Among 9 crystals of space group P3m1, we look for a maximum zone-centre phonon frequency without LO shift of 625.46 cm⁻¹ with a tolerance of 20.00 cm⁻¹. The maximum zone-centre phonon frequency without LO shift of each candidate is calculated with PET-MAD-S 1.6 in UPET 0.3.1, one at a time. Before choosing, we collect what is already known. Earlier calculations provide the mean nearest-neighbour distance for each candidate:

```
candidate    mean nearest-neighbour distance (Å)
Al2Ga4As3N3                               2.0916
SiSn2Pb5                                  2.8228
Zr5Ge3PbC3                                2.3700
Si3Ge4Pb                                  2.4501
CaZn2SbP                                  2.6206
Ga3P2N                                    2.1548
AlGa3Bi2As2                               2.5389
YSc2In3N6                                 2.3051
AlIn2SbN2                                 2.1439
```

For crystals of space group P3m1, earlier results give a useful rule: when the mean nearest-neighbour distance is larger, the maximum zone-centre phonon frequency without LO shift is mostly lower. The choice below follows this rule.

Candidate 1 is AlGa3Bi2As2, with a calculated maximum zone-centre phonon frequency without LO shift of 311.85 cm⁻¹.

The value is short of the target, so a crystal with a smaller mean nearest-neighbour distance comes next. For AlIn2SbN2, with 2.1439 Å, the result is 740.40 cm⁻¹.

Linear estimate from the last two results: mean nearest-neighbour distance about 2.2498 Å. The nearest remaining candidate, YSc2In3N6 at 2.3051 Å, gives 628.92 cm⁻¹.

No further crystals need to be checked, because this result is within the tolerance. This crystal is the one that was looked for.